Out of 16 crystals of space group I-4, we want one whose mean nearest-neighbour distance comes to 1.887 Å, with a tolerance of 0.040 Å. The mean nearest-neighbour distance is computed with SevenNet-l3i5+D3(BJ) in SevenNet 0.13.0, one candidate after another. For every candidate, the mean atomic mass is known beforehand and listed here.

| candidate | mean atomic mass (u) |
|---|---|
| ScAsO4 | 30.6 |
| Si5GeN8 | 23.2 |
| LiPbBO4 | 41.3 |
| ScBiO4 | 53.0 |
| GaCu2BSe4 | 65.4 |
| HfGe5N8 | 46.7 |
| InCu2BSe4 | 71.1 |
| AlPO4 | 20.3 |
| ZnIn2Te4 | 115.1 |
| LiSiBO4 | 15.7 |
| AlGaAg2S4 | 55.1 |
| GaIn4As5 | 90.4 |
| BPO4 | 17.6 |
| Al4GaAs5 | 55.2 |
| AlNO4 | 17.5 |
| Ge5SnN8 | 42.4 |

Earlier results for crystals of space group I-4 show that those with a higher mean atomic mass mostly have a larger mean nearest-neighbour distance. We use this to guide the choice.

We start with AlPO4, which gives 1.573 Å.

To bring the result up, we choose Ge5SnN8, whose mean atomic mass of 42.4 u is higher. Its result is 1.861 Å.

That matches the target within the tolerance, and the search ends with this crystal.